**Finding the biaxial strain in the (010) plane that gives ScRh6Se2C2 (Pm) the wanted volume per atom**

Which biaxial strain in the (010) plane gives ScRh6Se2C2 (Pm) a volume per atom of 14.816 Å³, within 0.030 Å³? Calculations with PET-MAD-S 1.6 in UPET will tell us. Our options for the calculation are 0, +1, +2 and +3 %. Any answer has to be one of these.

We start at +1 % and get 14.587 Å³. With the value too low, and given that stretching a crystal usually gives it more volume, the next setting to try is +2 %. It gives 14.723 Å³. Drawing a straight line through these two points, the target falls at roughly +2.7 %. We go to +3 %, the closest setting we can use, and get 14.870 Å³. Neither +2 % nor +3 % gets within the tolerance, even though 14.816 Å³ lies between their results and they are neighbouring settings. So no setting fits. +3 % is the nearer one at 14.870 Å³, and a straight-line estimate gives about +2.6 %.